## Looking for a target density among crystals of space group Pmmm

This search goes through 9 crystals of space group Pmmm to find one with a density of 4.88 g/cm³, within 0.20 g/cm³. The density is calculated for one candidate at a time, using PBEsol in VASP. The table below gives the mean atomic mass of each candidate, which is known beforehand.

```
candidate      mean atomic mass (u)
Y3ScIn2N6                        52
YSc2BN4                          31
ZrHfTi2Si4                       60
ZrNbNi2Si4                       52
HfSi3O8                          33
K6SiTe                           49
TiNbAl2Co2Pt2                    88
Hf3TiC4                          79
ZrHfSiSnS8                       56
```

The choice is guided by a trend seen in earlier results for crystals of space group Pmmm: the ones with a higher mean atomic mass mostly have a higher density. Starting with Y3ScIn2N6, we get 6.50 g/cm³. That is too high. The next candidate, HfSi3O8, has a lower mean atomic mass (33 u) and gives 5.94 g/cm³. Too high, so the next candidate should have a lower mean atomic mass. We take YSc2BN4 (31 u) and get 4.74 g/cm³. This is close enough to the target of 4.88 g/cm³, so the search ends with this crystal after three runs.